The target is a band gap of 1.25 eV for BaSnO3 (cubic perovskite), within 0.03 eV, and the setting to find is the biaxial strain in the (001) plane. The runs used WC in GPAW. The setup allows runs at -3, -2, -1 and 0 % and at no other settings.

Starting at 0 % gives 0.84 eV. With the first run at the limit of the range giving a value that was too low, every remaining setting lies on one side of it. Next in line was -1 %, which gave 1.00 eV. Drawing a straight line through the last two results puts the target near -2.6 %. I ran the nearest setting, -3 %, and got 1.34 eV. With the target between the results at -3 % and -1 %, the next setting is -2 %, giving 1.17 eV. There is no setting that meets 1.25 eV within the tolerance. The results for the neighbouring settings -3 % and -2 % lie on either side of it, and neither is close enough. -2 % is the closer one, at 1.17 eV. Joining the two results with a straight line gives about -2.5 % for the target.